# Dependence of the mean nearest-neighbour distance of CoNiSb6 (C2/m) on biaxial strain in the (001) plane, with a search for a set value

At which biaxial strain in the (001) plane the mean nearest-neighbour distance of CoNiSb6 (C2/m) reaches 2.5368 Å, within 0.0020 Å, is determined below by a series of PBE calculations in VASP. The available runs are restricted to the settings -2, -1, 0, +1 and +2 %.

A first calculation at 0 % gives 2.5497 Å. It is known that stretching a crystal usually moves its atoms apart. With the present value too high, the appropriate next setting is -2 %, and it gives 2.5255 Å.

The last two results, joined by a straight line, reach the target at roughly -1.1 %. At -1 %, the nearest available setting, the result is 2.5375 Å. The result agrees with the target of 2.5368 Å within the tolerance, so no further run is needed.